## Protocol: the pressure needed for a target density of states near the Fermi level of Pt (fcc)

At which pressure does the density of states near the Fermi level of Pt (fcc) come to 1.686 states/eV per atom, within 0.006 states/eV per atom? I settle this with r2SCAN calculations in GPAW. My calculations are restricted to the settings 0, 5, 10 and 15 GPa, so I cannot evaluate any value in between.

At 15 GPa, the first calculation yields 1.652 states/eV per atom. I began at the extreme setting of the range. That result fell short of the target, which leaves only the settings on one side. With 10 GPa I get 1.688 states/eV per atom.

This is close enough to 1.686 states/eV per atom, so no further run is needed. Interpolating between the runs, I would expect exactly 1.686 states/eV per atom at about 10.28 GPa.